Problem: which of 10 carbon-doped crystals that contain germanium has a maximum gap near the Fermi level of 0.48 eV, within 0.06 eV? The maximum gap near the Fermi level is calculated with PBE in GPAW 26.7.0, one candidate at a time.

From earlier calculations, the candidates have the distances to the site's neighbours shown in the table.

```
candidate  crystal structure                                                              defect  mean distance to neighbours (Å)
Ge3N4                  I-43d                                           C-doped, cell of 28 atoms                           1.9254
Si2GeN4                  R3m                                           C-doped, cell of 28 atoms                           1.9483
SiGeN2O                   Cm                                           C-doped, cell of 30 atoms                           1.8807
Si7Ge3                  Imm2                                           C-doped, cell of 30 atoms                           2.0111
Ge5SnN8                 R-3m                                           C-doped, cell of 28 atoms                           2.0653
Si5Ge                   P3m1                                           C-doped, cell of 36 atoms                           2.0110
Si5GeN8                   Pm                                           C-doped, cell of 42 atoms                           1.8367
Si3Ge3N8                Imm2                                           C-doped, cell of 28 atoms                           1.9579
GeS                      R3m   C-doped, −3% biaxial strain in the (0001) plane, cell of 32 atoms                           1.7454
SiGe                    Imm2  C-doped, −1.2% biaxial strain in the (110) plane, cell of 32 atoms                           2.0181
```

For carbon-doped crystals that contain germanium, earlier results suggest that a larger distance to the site's neighbours mostly comes with a smaller maximum gap near the Fermi level. The candidates are picked with this in mind.

1. The search begins with C-doped Ge3N4, which gives 0.82 eV.
2. The result lies above the target, so C-doped Si2GeN4, whose distance to the site's neighbours is larger at 1.9483 Å, is tried. It gives 1.66 eV.
3. Against the rule of thumb, C-doped Si2GeN4 moved the value away from the target. The distance to the site's neighbours alone does not decide, and the search goes on. Since the value is too high, the search moves to a larger distance to the site's neighbours. The choice is C-doped SiGe (2.0181 Å), which gives 0.36 eV.
4. Drawing a straight line through the last two results gives a distance to the site's neighbours of about 2.0117 Å for the target. Next, then, is C-doped Si7Ge3 (2.0111 Å), with 0.51 eV.

This is the crystal that was looked for, so the search ends here.